The biaxial strain in the (010) plane is varied until the minimum direct gap of KLaPdO3 (C2/m) lies within 0.010 eV of 0.881 eV. The minimum direct gap is obtained with PBE in Quantum ESPRESSO. Only the settings -1.6, -0.8, 0, +0.8 and +1.6 % are available for calculation.

The search starts at 0 %, which gives 0.832 eV. This is below the target. Since one run gives no direction, a second is made at -1.6 %. The result is 0.711 eV. A linear estimate gives about +0.65 %. The nearest setting that can be used is +0.8 %. It gives 0.886 eV. This is within the tolerance. The search is complete.